### Selecting a crystal from crystals of space group R3m by its minimum direct gap

A minimum direct gap of 2.1 eV, within 0.1 eV, is the target. The 14 candidates are crystals of space group R3m, and each is calculated individually with PBEsol in Quantum ESPRESSO. The candidates are listed below together with their mean nearest-neighbour distance. Each value is taken from earlier calculations.

```
candidate    mean nearest-neighbour distance (Å)
Si3Ge2C5                                    1.91
KIO3                                        2.06
Y2ScInN4                                    2.33
GeSnTeSe                                    2.85
AlGaSbP                                     2.44
NaSeCN                                      1.69
MgHgSe2                                     2.60
Ca2TeSe                                     2.87
Si7Ge3                                      2.37
In2O3                                       2.12
NaAsTeSe                                    2.82
MgCd4Te3Se2                                 2.69
AlSiP                                       2.33
ZrTiPb2O6                                   2.05
```

Among crystals of space group R3m, a larger mean nearest-neighbour distance mostly goes with a smaller minimum direct gap, as earlier results show. The search uses this to choose the next candidate. Beginning with NaSeCN, the calculated minimum direct gap is 3.4 eV. Since the result lies above the target, a crystal with a larger mean nearest-neighbour distance is taken next: In2O3, at 2.12 Å, which gives 1.0 eV. Line through the last two results: mean nearest-neighbour distance ≈ 1.92 Å. Nearest candidate left is Si3Ge2C5 at 1.91 Å. It gives 2.9 eV. A straight line through the last two results puts the target at a mean nearest-neighbour distance of about 2.00 Å. Of the crystals left, ZrTiPb2O6 comes nearest (2.05 Å) and gives 2.7 eV. The result is above the target. The next candidate, KIO3, has a larger mean nearest-neighbour distance of 2.06 Å and gives 2.1 eV. The target was 2.1 eV, and this result lies within the tolerance. This crystal is therefore the one that was sought.